Using PBEsol in VASP, we search for the biaxial strain in the (001) plane that gives GaCu6Sn (Pmm2) an in-plane stress of 1.394 GPa, within a tolerance of 0.300 GPa. In this set of calculations, runs are possible at -1.6, -0.8, +0.8 and +1.6 % and nowhere in between.

At -0.8 %, the first result is -1.585 GPa. The current value is too low. From physics, more stretching needs more tensile stress, so the search moves on to +1.6 %. The result is 2.851 GPa. The last two runs, joined by a straight line, point to roughly +0.81 %. We take +0.8 %, the nearest option, which gives 1.484 GPa. That meets the target, so we stop after three runs.